### Picking out one of the crystals that contain tantalum by its formation energy

The search covers 11 crystals that contain tantalum, looking for a formation energy of −2.3359 eV/atom within 0.0900 eV/atom, and each candidate is calculated individually with PBEsol in VASP. Here are the values of mean nearest-neighbour distance for the candidates, all from earlier calculations:

```
candidate,structure,mean nearest-neighbour distance (Å)
TiTa3Nb2C3,Cm,2.1436
ScTaGe2O6,Pmm2,1.9309
ScTaGeO,P-6m2,2.4034
Mg2TaBiN4,I-4m2,2.1921
TaGe2Pb,Pmm2,2.6393
TaRuWMo,F-43m,2.7171
TaCoNiSi2,I-4m2,2.3272
ScTaSn2O6,P4/mmm,2.1285
Hf4Ta5MoSi6,P3,2.6196
RbK2TaO8,I-4,1.8486
Ba2TaFeO6,P4/mmm,2.1327
```

Since earlier results for crystals that contain tantalum show that a larger mean nearest-neighbour distance mostly comes with a higher formation energy, that relation is used to decide which candidate to try.

1. Starting with Hf4Ta5MoSi6, the calculation gives −0.6416 eV/atom.
2. The result is too high, so a crystal whose mean nearest-neighbour distance is smaller comes next. That is TiTa3Nb2C3 (2.1436 Å), which gives −0.6288 eV/atom.
3. This is a step away from the target for TiTa3Nb2C3, which the rule of thumb did not predict, so the mean nearest-neighbour distance is not the whole story. The search continues with the remaining candidates. As the result lies above the target, the search continues with ScTaGe2O6, where the mean nearest-neighbour distance is smaller at 1.9309 Å, and obtains −2.2863 eV/atom.

That matches the target of −2.3359 eV/atom, and the search ends after three runs.